Among crystals with the rock-salt structure, one crystal with the wanted minimum direct gap

Among 9 crystals with the rock-salt structure, a crystal is sought whose minimum direct gap is 1.79 eV, within 0.10 eV. Each candidate is calculated in turn with LDA, using FLEUR MaX-R8.1. Structural relaxation had been carried out earlier with PBEsol, not with the method of these calculations.

Known values of the mean atomic mass for the candidates are as follows.

| candidate | mean atomic mass (u) |
|---|---|
| BaSe | 108.15 |
| NaH | 12.00 |
| LiBr | 43.42 |
| CsBr | 106.41 |
| CuCl | 49.50 |
| BaTe | 132.47 |
| RbBr | 82.69 |
| NaBr | 51.45 |
| KBr | 59.50 |

Previous calculations on crystals with the rock-salt structure show a tendency for the minimum direct gap to be smaller when the mean atomic mass is higher, and this informs the selection. The first candidate is CsBr, whose minimum direct gap comes out as 4.06 eV. This is too high, so a crystal with a higher mean atomic mass is taken next: BaTe, whose mean atomic mass is 132.47 u. It gives 1.78 eV. This lies within the tolerance of the target, and the crystal is the one looked for. The search ends after two runs.